# A search of crystals of space group Fm-3m for a specified Debye temperature

We sought, among 14 crystals of space group Fm-3m, a crystal with a Debye temperature of 195.72 K to within 10.00 K. Candidates were calculated one after another with r2SCAN using VASP.

For each candidate, the mean nearest-neighbour distance is already available from earlier calculations and is given in the table below.

| candidate | mean nearest-neighbour distance (Å) |
|---|---|
| Au7W | 2.906 |
| Ba2BiAsO6 | 2.127 |
| K2SnCl6 | 2.684 |
| V3Mo | 2.620 |
| Nb3Ag | 2.850 |
| Ba2MnTeO6 | 2.158 |
| BaNb2PbO6 | 2.209 |
| Cs2PtH6 | 1.996 |
| Cs2AgSbBr6 | 3.037 |
| Sr6BiAsN2 | 2.796 |
| Cs2PtI6 | 3.010 |
| Ca6AuSiN2 | 2.603 |
| Sr2YFeO6 | 2.080 |
| Ba2AlOsS6 | 2.574 |

The choice of candidates was guided by earlier results for crystals of space group Fm-3m, in which a larger mean nearest-neighbour distance mostly goes with a lower Debye temperature.

1. For Ca6AuSiN2, the first candidate, the calculation yields 382.26 K.
2. As the result exceeds the target, we turned to a crystal with a larger mean nearest-neighbour distance, namely Cs2AgSbBr6 (3.037 Å), which yields 151.45 K.
3. Linear estimation from the two most recent results points to a mean nearest-neighbour distance of about 2.954 Å. Among the remaining crystals, Au7W, with 2.906 Å, is closest and gave 130.89 K.
4. Contrary to the rule of thumb, the result for Au7W moved away from the target, indicating that the mean nearest-neighbour distance is not the only factor. Since the result is too low, K2SnCl6, whose mean nearest-neighbour distance is smaller at 2.684 Å, was calculated next, giving 195.79 K.

As this value matches the target within the tolerance, the search ends with this crystal, after four runs in total.